Screening crystals that contain silicon for a chosen density

The search covers 13 crystals that contain silicon, looking for a density of 7.162 g/cm³ within 0.300 g/cm³, and each candidate is calculated individually with r2SCAN in the unnamed plane-wave code. For all candidates the mean atomic mass is known in advance, as shown in the following table.

```
candidate,structure,mean atomic mass (u)
TiSiO4,Cmmm,23
TiSi4GeN8,Pm,25
HfSiGeSnO8,Cmm2,44
CoNi2Mo2Si4,P3m1,53
TaMoSi,Fmmm,102
MoSiAs,P4/nmm,66
NiPdSiGe,Pmc2_1,66
Al4Si2GeSnO14,Cm,26
NbMoSi,P-62m,72
Co3Ni2Si10,R-3m,38
Ta3WSi2,Fmm2,130
Co5Pd3Si8,Cm,52
CoNi2W2Si4,P3m1,73
```

The choice of candidates is guided by earlier results for crystals that contain silicon, in which a higher mean atomic mass has mostly gone together with a higher density. Starting with Ta3WSi2, the calculation gives 13.889 g/cm³. That is too high, so the next candidate should have a mean atomic mass that is lower: CoNi2Mo2Si4, with 53 u. It gives 6.404 g/cm³. As the result lies below the target, the search continues with MoSiAs, where the mean atomic mass is higher at 66 u, and obtains 7.167 g/cm³. That matches the target of 7.162 g/cm³, and the search ends after three runs.